Among 11 crystals of three elements, the search is for a crystal with a band gap of 1.2 eV, allowing 0.1 eV. Each candidate's band gap is computed in turn with RPBE in Quantum ESPRESSO 7.5. The atomic positions and cell shapes come from a prior relaxation at the PBEsol level.

The mean atomic mass is already known for each candidate and is listed in the following table.

| candidate | mean atomic mass (u) |
|---|---|
| Si3SnO8 (P3) | 27.6 |
| TiNbO4 (I-4m2) | 34.1 |
| NaZnAs (P4/nmm) | 54.4 |
| Al5As4P (R3m) | 46.6 |
| Mg2P2O7 (C2/m) | 20.2 |
| TaNbP2 (Imm2) | 84.0 |
| Si2CN4 (P2_1/m) | 17.7 |
| NbCu3Se4 (P-43m) | 74.9 |
| Zn3CdSe4 (P-43m) | 78.1 |
| ZnSiO3 (Cm) | 28.3 |
| ZnCdO2 (P3m1) | 52.4 |

Previous results for crystals of three elements reveal that the mean atomic mass and the band gap tend to move in opposite directions, those with a higher mean atomic mass mostly having a smaller band gap. This helps to narrow the search.

1. Beginning with TaNbP2, the band gap is found to be 0.0 eV.
2. Since the value is too low, the next candidate should have a lower mean atomic mass. NbCu3Se4, with 74.9 u, gives 1.4 eV.
3. The target should lie near a mean atomic mass of 76.2 u, by a straight line through the last two results. Zn3CdSe4 has 78.1 u, the nearest value left. The calculation gives 1.2 eV.

This crystal fulfils the requirement, and no further candidates need to be examined.